Using PBEsol in VASP 6.6.1, we calculate the formation energy of 9 crystals of four elements one by one until a value of -0.53 eV/atom, within 0.10 eV/atom, turns up.

The table below lists the volume per atom for each candidate, taken from earlier calculations.

| candidate | structure | volume per atom (Å³) |
|---|---|---|
| Hf3Nb3SnSb | R3 | 19.4 |
| AlInB2N4 | P3m1 | 9.2 |
| Bi3SbTe3S3 | Cm | 29.6 |
| Ba10Br4N5Cl | R-3m | 28.4 |
| La2ZrNiO6 | P4/mmm | 12.7 |
| YMg2PC | P4mm | 17.8 |
| NaLi3B4O8 | P1 | 10.4 |
| LaLuMgO4 | I4mm | 12.3 |
| NbCuAg2O4 | P-6m2 | 13.1 |

Earlier results for crystals of four elements point to a trend. A larger volume per atom mostly comes with a higher formation energy, so we pick candidates accordingly.

We start with Hf3Nb3SnSb. Its formation energy comes out as -0.26 eV/atom. The value is above the target. A smaller volume per atom is therefore sought, and YMg2PC (17.8 Å³) is calculated next, giving -0.47 eV/atom. This crystal meets the target, and the search ends after two runs.